Objective: find the strain along [010] under uniaxial stress at which the static permittivity of ThTi2O6 (C2/c) reaches 33.53 within 0.07. Each run is a PBEsol calculation in the unnamed plane-wave code. Runs are available only at the following settings: -1, -0.5, 0, +0.5 and +1 %.

At 0 %, the calculated value is 34.19.

Since the value exceeds the target and a single point gives no slope, a run at -1 % follows. Result: 33.50.

This is within the tolerance, and the search ends.

The exact target value of 33.53 lies at about -0.957 %, according to interpolation between runs.